Among 12 crystals that contain indium, I looked for one with a band gap of 0.839 eV, within 0.100 eV, calculating one at a time with HSE06@PBE in GPAW 26.7.0. All structures had been relaxed beforehand with PBEsol.

Here are the known values of the mean atomic mass for all the candidates.

```
candidate      structure  mean atomic mass (u)
LiInC           P6_3/mmc                 44.59
Ga4In2As3P3           P1                 68.85
YAl3Ga3InN8           Pm                 37.87
In3BiO6               R3                 64.94
Al5GaIn2As8        I-4m2                 64.60
AlInO3               R3c                 37.96
Al2In2SbAs3           C2                 78.77
Al5In2SbAsP5          Cm                 51.15
Al3InN4               Cm                 31.47
InAgAsCl      I2_12_12_1                 83.27
In2CdSe4             I-4                 93.99
AlGa2InSb4            Pm                 96.04
```

The guide here was a trend from earlier results for crystals that contain indium, in which a higher mean atomic mass mostly comes with a smaller band gap.

1. Starting with Al2In2SbAs3, I got a band gap of 1.148 eV.
2. To bring the value down, I chose InAgAsCl, with a higher mean atomic mass of 83.27 u, and it gave 0.946 eV.
3. That is too high, so the next candidate needed a higher mean atomic mass: In2CdSe4, with 93.99 u. It gave 1.674 eV.
4. Against the rule of thumb, In2CdSe4 took the result further from the target, which shows that the mean atomic mass isn't all that matters. With the result too high, AlGa2InSb4 came next because of its higher mean atomic mass (96.04 u). It gave 0.913 eV.

That puts it within the tolerance, so I stopped the search with this crystal.